The goal here is to find the pressure at which KCdF3 (cubic perovskite) has a minimum direct gap of 9.00 eV, within 0.05 eV. We answer this with G0W0@PBE, using VASP. Note the two steps: the structures were relaxed with r2SCAN, and the properties were calculated afterwards with a different method. Keep in mind that the settings are fixed in advance. Only 0, 3, 6 and 12 GPa can be used.

As a starting point, we take 0 GPa. The result is 7.97 eV. The first run was made at an extreme setting, and the result was below the target. This leaves settings on one side only. We therefore try 6 GPa next and obtain 8.55 eV.

A straight line through the last two runs reaches the target at about 10.7 GPa. The nearest available setting is 12 GPa, which gives 9.02 eV. That is close enough to 9.00 eV, and no further runs are needed.

The table below lists all the runs described above, in the order in which they were carried out.

| pressure (GPa) | minimum direct gap (eV) |
|---|---|
| 0 | 7.97 |
| 6 | 8.55 |
| 12 | 9.02 |